For La2O3 (P-3m1), the question is which biaxial strain in the (11-20) plane gives an electronic permittivity of 4.860, to within 0.006. It is answered with PBE calculations in the unnamed plane-wave code. Structures come from an earlier relaxation with PBEsol. Calculations are restricted to -4.5, -3, -1.5 and 0 %, with no values in between.

A first run at 0 % yields 4.823. Because the opening run sat at an extreme of the range and fell short, the search can move in one direction only. -1.5 % is next and yields 4.858. The result is close enough to the target, and no further runs are needed.